Which of 13 crystals that contain niobium has a maximum zone-centre phonon frequency without LO shift of 311 cm⁻¹, within 20 cm⁻¹? To answer this, I calculated the maximum zone-centre phonon frequency without LO shift of one candidate after another with MACE-MPA-0 in MACE 0.3.16.

The following table lists the mean atomic mass of each candidate, which was known before the search.

| candidate | mean atomic mass (u) |
|---|---|
| TiNbMoSi6 (P2) | 45.03 |
| Zr2TaNbO8 (P-4m2) | 48.69 |
| CaSc2NbO6 (R32) | 31.89 |
| Ba2SrNb3O9 (P-3m1) | 52.33 |
| NbW3Si8 (C2/m) | 72.43 |
| NbCoIrRu (Pmmm) | 111.28 |
| Ta2Nb3CN4 (P3m1) | 70.87 |
| CsCa2Nb3O10 (P4/mmm) | 40.74 |
| NbRu (CsCl type) | 96.99 |
| Nb2CuSi2 (Immm) | 61.11 |
| Na2NbAgO4 (P-6m2) | 38.84 |
| Nb3CoAgMo3 (R3) | 91.67 |
| Nb2Cd3Bi4 (P-43m) | 151.00 |

Earlier results for crystals that contain niobium show that those with a higher mean atomic mass mostly have a lower maximum zone-centre phonon frequency without LO shift. I used this to guide the choice of the next candidate.

Starting with Ba2SrNb3O9, I obtain 575 cm⁻¹. The value is above the target. Moving to a higher mean atomic mass, I calculated Nb3CoAgMo3, whose mean atomic mass is 91.67 u, and found 209 cm⁻¹. A linear estimate from the last two points gives a mean atomic mass of about 80.71 u, so I chose NbW3Si8, whose mean atomic mass of 72.43 u is the nearest among the remaining candidates. This gives 398 cm⁻¹. I stopped the search at this point. The results and the search rule put the wanted mean atomic mass between 72.43 u and 91.67 u, but no untried candidate lies in this interval. Of the crystals I computed, NbW3Si8 came closest, at 398 cm⁻¹.